The task is to find, among 17 crystals that contain selenium, one with a Young's modulus of 57.64 GPa within 1.00 GPa. Candidates are calculated one by one with PET-MAD-S 1.6+D3(BJ) in UPET. Each candidate's volume per atom, as found in earlier calculations, appears in the table below.

| candidate | structure | volume per atom (Å³) |
|---|---|---|
| In4SeS3 | Pm | 24.5 |
| Bi4Te3SeS2 | Cm | 30.6 |
| Ga2Se5 | C2/m | 24.8 |
| Hg5Se2S3 | R3m | 27.1 |
| GaInSe2 | P-3m1 | 26.9 |
| Hf2SeS3 | Cm | 23.1 |
| In2Ag2TeSe3 | C2 | 28.8 |
| In8Te2Se3S3 | P3m1 | 29.6 |
| GaIn3Se2S2 | P3m1 | 26.5 |
| MgHgTeSe | R3m | 30.5 |
| AlCd2AgSe4 | I-42m | 26.2 |
| MgZn4SeS4 | R3m | 20.4 |
| Bi4Te3Se3 | R-3m | 31.7 |
| Al4Te2SeS | P3 | 27.2 |
| AlGa2Tl3Se3S3 | Cm | 25.7 |
| Al2Se2BrCl | Pmm2 | 22.5 |
| ZrHf3Te3Se5 | Pm | 27.1 |

For crystals that contain selenium, earlier results link a larger volume per atom to a lower Young's modulus in most cases. The choice of the next candidate follows this trend.

First comes MgHgTeSe. Its Young's modulus is 38.67 GPa. Since the value lies below the target, Ga2Se5 is chosen next for its smaller volume per atom of 24.8 Å³. It yields 37.95 GPa. The result for Ga2Se5 moved away from the target, against the rule of thumb, so the volume per atom is not all that counts. To raise the result, a crystal with a smaller volume per atom is taken: MgZn4SeS4 (20.4 Å³). Its result is 74.39 GPa. Drawing a straight line through the last two results gives a volume per atom of about 22.4 Å³. Al2Se2BrCl, with 22.5 Å³, lies nearest and yields 61.63 GPa. By a linear estimate, the target lies at a volume per atom of about 23.2 Å³. The next candidate is Hf2SeS3, nearest at 23.1 Å³, with a result of 58.26 GPa. This is the crystal that was looked for, and the search stops here.